### Solution sheet: biaxial strain in the (001) plane and the band gap of SiGeSn2O8 (Pmmm)

We look for the biaxial strain in the (001) plane that brings the band gap of SiGeSn2O8 (Pmmm) to 0.976 eV. A deviation of 0.020 eV is allowed. The method is PBEsol, in VASP. The available settings are -1, -0.5, 0, +0.5 and +1 %, and no others.

First run: 0 %. Result: 1.058 eV. This is too high. One run does not show which way to go. So a second run is made at -0.5 %. It gives 1.139 eV. The last two runs give a straight line. It reaches the target at about +0.51 %. We run at +0.5 %, the nearest setting, and get 0.977 eV. This meets the target 0.976 eV. No further runs are needed.

All runs described above are listed here in order.

```
strain (%)  band gap (eV)
0                   1.058
-0.5                1.139
0.5                 0.977
```